Target: a band gap of 1.437 eV for GaN (zinc blende), to within 0.005 eV. Variable: strain along [001] under uniaxial stress. Calculations: PBE, VASP 6.6.1. Calculations are available only at 0, +0.8, +1.6 and +2.4 %.

Starting at 0 %, the value obtained is 1.544 eV. Run 1 was placed at a boundary setting and returned a value above the target. All remaining candidates lie on one side of it. The next run, at +1.6 %, returned 1.475 eV. A straight line through the last two runs reaches the target at about +2.48 %. The nearest available setting is +2.4 %, which gives 1.438 eV. This meets the target within the tolerance. No further runs were made.